Looking for the biaxial strain in the (001) plane that gives Rh (fcc) the wanted Drude plasma energy

Looking for the biaxial strain in the (001) plane that puts the Drude plasma energy of Rh (fcc) at 10.50 eV to within 0.02 eV, using r2SCAN calculations in the unnamed plane-wave code. The available settings are limited to -1.6, -0.8, 0, +0.8 and +1.6 %, and the answer must be sought among these.

Run 1 at 0 % gives 10.29 eV.

That is too low, and one run doesn't show which way to go, so we tried -1.6 % next. It gives 10.51 eV.

This falls within the tolerance of the target, and the search ends after two runs.